Among 15 crystals that contain cadmium, we seek one with an effective hole mass of 0.49 mₑ (within 0.06 mₑ). Candidates are calculated singly, with r2SCAN in VASP 6.6.1, until one meets this. The following table shows the band gap of the candidates, as found in earlier calculations.

```
candidate,band gap (eV)
Al2CdSO3 (R-3m),2.203
YInCd2O5 (P6_3/mmc),1.437
Zn2Cd9HgS12 (Cm),1.497
MgZn3Cd4O8 (Pm),0.686
MgCd3O4 (Cmc2_1),0.863
CdZnS2 (P-4m2),1.919
Mg3Cd2Se2S3 (R3m),2.382
Cd3HgS4 (Cm),1.058
Cd6HgTe6Se (Cm),0.779
AlCdSbSe (R3m),0.883
GaCd2CuS4 (I-42m),0.984
MgZn4CdO6 (Cmmm),0.684
Ti3Cd2O8 (R-3m),2.237
CdSnP2 (P-4m2),0.314
AlCdCuHgSe4 (I-4),0.437
```

Among crystals that contain cadmium, a larger band gap has mostly gone together with a larger effective hole mass in earlier results, and this is used to choose among the candidates.

1. For the first candidate, MgCd3O4, the effective hole mass comes out at 0.61 mₑ.
2. That is too high, so the next candidate is a crystal with a smaller band gap: MgZn3Cd4O8, whose band gap is 0.686 eV. It gives 0.46 mₑ.

That matches the target, 0.49 mₑ, and the search ends here.